This section traces a search for the strain along [010] under uniaxial stress at which the band gap of GeSnO4 (Cmmm) equals 0.684 eV, within 0.006 eV, based on PW91 calculations performed in FLEUR. Structural relaxation had been carried out beforehand with PBE, and these structures were used without change. No settings other than -1.5, -0.75, 0, +0.75 and +1.5 % were considered in the runs.

At 0 %, the initial run returns 0.624 eV. That falls short of the target. To learn which way the value moves, a second run is made at +1.5 %, yielding 0.567 eV. A linear estimate from the last two results places the target near -1.58 %. We therefore run at -1.5 %, the closest available setting, and obtain 0.687 eV. This meets the target: at -1.5 %, the value is 0.687 eV, close enough to 0.684 eV. The search took three runs.